Band gap of crystals of space group P4mm: screening for a target value

Target: band gap of 2.131 eV, within 0.090 eV, among 10 crystals of space group P4mm. Method SCAN, program GPAW 26.7.0, one candidate per run. The calculations used structures previously relaxed with PBE. For every candidate the mean atomic mass is known beforehand. It is given below.

| candidate | mean atomic mass (u) |
|---|---|
| InTlBrCl | 109 |
| BaTiO3 | 47 |
| NaSr2CBr | 58 |
| Fe4BiP | 77 |
| CaTiO3 | 27 |
| WMoO6 | 47 |
| SrTiO3 | 37 |
| ZnCrTlFe | 94 |
| Fe4AsP | 55 |
| Al3GaFeNi3 | 48 |

Among crystals of space group P4mm, earlier results indicate that a higher mean atomic mass mostly goes with a smaller band gap. The choice of candidates was guided by this.

Fe4BiP is calculated first: 0.000 eV. Too low. Next is SrTiO3, whose mean atomic mass is lower (37 u). Result: 2.301 eV. The value exceeds the target. A higher mean atomic mass is chosen, that of BaTiO3 (47 u), giving 2.200 eV. With this result the search ends, since this crystal is the one being looked for.